## Selection among crystals of four elements by minimum direct gap

Target: minimum direct gap = 1.93 eV ± 0.09 eV. Candidates: 12 crystals of four elements. Method: r2SCAN in VASP 6.6.1, one candidate per run. Before the calculations reported here, each structure was relaxed using PBEsol.

The mean atomic mass of each candidate is already known and is listed below.

```
candidate	structure	mean atomic mass (u)
Na2ZnGeO4	C222_1	31.0
LiZr2BiO6	C2/m	49.4
Cs2Sn2Br3Cl3	P4mm	84.9
Na2ScAgF6	Fm-3m	31.3
Ba2TaSbO6	R-3	67.3
Y6ScInN8	C2/m	50.3
AlGa2InP4	Cm	50.6
Ca2TiPbO6	P4/mmm	43.1
YAlInN3	P2_1	45.5
Ba3Ti2SnO9	Pmm2	51.4
Cd6Te3Se2S	Pm	103.9
YGaIn2N4	I4/mmm	55.5
```

In earlier results for crystals of four elements, the minimum direct gap mostly falls as the mean atomic mass rises: a higher mean atomic mass goes with a smaller minimum direct gap. The candidates are chosen accordingly. The first run, on LiZr2BiO6, yields 3.12 eV. The value is above the target, which calls for a higher mean atomic mass. Cs2Sn2Br3Cl3, at 84.9 u, gives 0.93 eV. A linear estimate gives about 68.7 u for the mean atomic mass required. Among the candidates not yet calculated, Ba2TaSbO6 is closest at 67.3 u. Its result is 1.98 eV. This is the crystal sought. The search is complete after three runs.